# The density of BaCl2 (P-62m) as the share of Ba replaced by Sr is varied

We sought the share of Ba replaced by Sr at which the density of BaCl2 (P-62m) reaches 3.897 g/cm³, within 0.040 g/cm³. The density was calculated with PBEsol in Quantum ESPRESSO. Only 0, 33.3, 66.7 and 100 % are available as settings for the runs.

The run at 33.3 % gives 3.961 g/cm³. This is too high. To find the direction, we made a second run at 0 %, which gives 4.080 g/cm³.

A straight line through the last two runs reaches the target at about 51 %. The nearest available setting is 66.7 %, which gives 3.780 g/cm³. The search ended without a setting that meets the tolerance. The results for the neighbouring settings 33.3 % and 66.7 % bracket the target of 3.897 g/cm³, yet both miss it. 33.3 % comes closest, at 3.961 g/cm³. A linear fit between the two points crosses the target at about 45 %.